## Searching crystals of three elements for a given estimated Vickers hardness

The candidates are 15 crystals of three elements. The goal is an estimated Vickers hardness of 9.6 GPa, within 0.5 GPa. Each candidate is calculated separately with MACE-MPA-0 in MACE 0.3.16. The following table lists the bulk modulus of each candidate. These values come from earlier calculations.

| candidate | structure | bulk modulus (GPa) |
|---|---|---|
| Si2GeSn | P-4m2 | 70.2 |
| In3AsP2 | P3m1 | 63.0 |
| GaAlAs2 | P3m1 | 75.2 |
| AlGa4As5 | R3m | 68.5 |
| Al3P2N | C222 | 106.1 |
| Al6Sb5As | Cm | 54.8 |
| SiGe3Sn2 | P3m1 | 58.0 |
| Si3GeC2 | I-4m2 | 143.9 |
| InBP2 | P-4m2 | 80.3 |
| Ge3Sn3N8 | R-3m | 180.3 |
| GeSn2N4 | P2_1/m | 139.1 |
| In7As6P | R3m | 54.8 |
| Ga3AlN4 | P3m1 | 160.5 |
| Al4GaP5 | Imm2 | 92.5 |
| GaIn2N3 | Cm | 123.6 |

In earlier results for crystals of three elements, the bulk modulus and the estimated Vickers hardness mostly rise together. Candidates with a higher bulk modulus are therefore expected to have a higher estimated Vickers hardness. This guides the choice.

Al6Sb5As is calculated first. It gives 3.9 GPa.

Since the value is too low, the next crystal needs a higher bulk modulus. Al3P2N has a bulk modulus of 106.1 GPa. Its calculated value is 6.5 GPa.

The linear estimate through the last two points is a bulk modulus of about 167.3 GPa. No remaining candidate matches it exactly. Ga3AlN4 is nearest, at 160.5 GPa, and gives 15.5 GPa.

A linear estimate from the last two results points to a bulk modulus of about 124.8 GPa. The closest remaining candidate is GaIn2N3, with 123.6 GPa. Its result is 9.3 GPa.

This is the crystal the search was looking for. It was found after four runs.